Target: lattice parameter c of Al2GaBN4 (Aem2) equal to 8.4381 Å, tolerance 0.0300 Å. Variable: share of Al replaced by Sc. Method: PBE. Program: VASP. Runs are available only at the following settings: 0, 25, 50 and 75 %.

Run 1, at 25 %: 8.3005 Å. Since the value falls short of the target and a single point gives no slope, a run at 75 % follows. Result: 7.7769 Å. The opposite direction is required. At 0 %, the value is 8.4330 Å. The result agrees with the target of 8.4381 Å within the tolerance. The search is complete after three runs.

Runs, in chronological order:

```json
[
  {"share replaced (%)": 25, "c (Å)": 8.3005},
  {"share replaced (%)": 75, "c (Å)": 7.7769},
  {"share replaced (%)": 0, "c (Å)": 8.4330}
]
```